### A target density among crystals that contain arsenic

Which of 13 crystals that contain arsenic has a density of 5.70 g/cm³, within 0.10 g/cm³? We compute the density one candidate at a time with r2SCAN in VASP.

Each candidate with its known mean atomic mass:

| candidate | structure | mean atomic mass (u) |
|---|---|---|
| V2SiAs2S2 | P-6m2 | 49 |
| Al4AsP3 | Pm | 34 |
| Ga4As3P | Pmm2 | 67 |
| Hg2GeSnAs3P | P1 | 106 |
| ScAl2GaAs4 | P4/mmm | 59 |
| Ga6SbAs5 | P31m | 76 |
| In6Sb2As2PN | Cm | 94 |
| Cd2SiSnAs4 | Ama2 | 84 |
| SrCu4As2 | R-3m | 70 |
| In2SbAs | P4/mmm | 107 |
| AlIn3SbAs3 | P3m1 | 90 |
| AlGa3As3N | Pmm2 | 59 |
| NaSrAs | half-Heusler | 62 |

Among crystals that contain arsenic, a higher mean atomic mass has mostly gone with a higher density in earlier results. The choice follows this.

First up is Cd2SiSnAs4: 5.31 g/cm³. Too low. Next is AlIn3SbAs3, with the higher mean atomic mass of 90 u, giving 5.20 g/cm³. AlIn3SbAs3 took the value further from the target despite its mean atomic mass, so the rule of thumb has limits here. We continue. Since the value is too low, we pick Hg2GeSnAs3P with its higher mean atomic mass (106 u) and obtain 6.73 g/cm³. A linear estimate from the last two results points to a mean atomic mass near 95 u, so we take In6Sb2As2PN (94 u), the nearest remaining, and get 5.69 g/cm³. That is within tolerance. This crystal is the one looked for, and the search ends.